Runs with PBEsol in VASP are to find the share of Se replaced by Te at which the band gap of Pb2SeS (single layer) is 1.247 eV, within 0.010 eV. Choice of setting is restricted to 0, 25, 50 and 75 %.

Start at 50 %, giving 1.096 eV. Below target, direction unknown. Second run at 25 %: 1.176 eV. A straight line through the last two runs reaches the target near 3 %. The nearest available setting is 0 %, which gives 1.249 eV. The target of 1.247 eV is met within tolerance, so the search stops here.